The aim is to find the share of Ga replaced by Al that brings the volume per atom of GaInN2 (P3m1) to 13.024 Å³, within 0.020 Å³. Each run is a PBEsol calculation in Quantum ESPRESSO. For reference, the available settings are 0, 33.3, 66.7 and 100 %, and no others.

We begin at 100 %, which gives 12.862 Å³. Since the first run already used the outermost setting and fell short, only one side of the range is left to try. With 33.3 %, the value comes out at 13.189 Å³.

A straight line through the last two runs reaches the target at about 67 %. The nearest available setting is 66.7 %, which gives 13.021 Å³. The result meets the target within the tolerance, which ends the search after three runs.